Which of 9 sheets that contain indium has an in-plane Young's modulus of 52.9 N/m, within 0.5 N/m, is determined by calculating the in-plane Young's modulus of one candidate at a time with PET-OMAD-S in UPET.

For each candidate, the mean nearest-neighbour distance from earlier calculations is given in the following table.

\begin{tabular}{lr}
\hline
candidate & mean nearest-neighbour distance (Å) \\
\hline
Ga3In3Te2SeS3 & 2.5284 \\
InSbTe3 & 2.9558 \\
GaInTe2 & 2.6813 \\
In2TeSe & 2.7340 \\
GaInSe2 & 2.5545 \\
GaInS2 & 2.4318 \\
GaIn3Te2SeS & 2.5765 \\
InBiSb2Te6 & 2.9811 \\
In4Te3Se2S & 2.6676 \\
\hline
\end{tabular}

The selection relies on a trend seen in earlier results for sheets that contain indium: a larger mean nearest-neighbour distance mostly accompanies a lower in-plane Young's modulus. Starting with GaInTe2, the calculated in-plane Young's modulus is 45.0 N/m. This is below the target, so a crystal with a smaller mean nearest-neighbour distance is taken next: GaInSe2, with a mean nearest-neighbour distance of 2.5545 Å. It gives 52.9 N/m. This meets the target within the tolerance, and the crystal sought is thus identified.